**Setting the volume per atom of Si5PbC6 (P3m1) by biaxial strain in the (10-10) plane**

The task is to determine the biaxial strain in the (10-10) plane that brings the volume per atom of Si5PbC6 (P3m1) to 11.59 Å³ within 0.03 Å³. All runs use PET-MAD-S 1.6 in UPET 0.3.1. The set of permitted settings is -1.6, -0.8, 0, +0.8 and +1.6 %. Runs outside this set are not possible.

Run 1 at +0.8 %: 11.76 Å³.

Value so far: too high. Known behaviour: stretching a crystal usually gives it more volume. Next setting: -0.8 %, result 11.46 Å³.

The last two runs, joined by a straight line, give an estimate of about -0.11 %. The next run is at 0 %, the nearest setting available, and gives 11.60 Å³.

This is within tolerance of the target, and the search ends.